Finding a target lattice parameter a for Sr2ZrHfO6 (Fm-3m) by varying the pressure

Our question is simple to state: what pressure brings the lattice parameter a of Sr2ZrHfO6 (Fm-3m) to 8.09 Å, to within 0.01 Å? Calculations with PBEsol in VASP will tell us. Runs are available at 0, 5, 10 and 15 GPa and at no other settings.

A first calculation at 0 GPa yields 8.23 Å. It helps to recall that pressure usually shortens the lattice parameters. With the value too high, this points us toward 5 GPa, which gives 8.15 Å.

From a linear estimate through the last two runs we get about 8.8 GPa, so we run at the nearest available setting, 10 GPa. It gives 8.09 Å. That is within the tolerance, and no further runs are needed.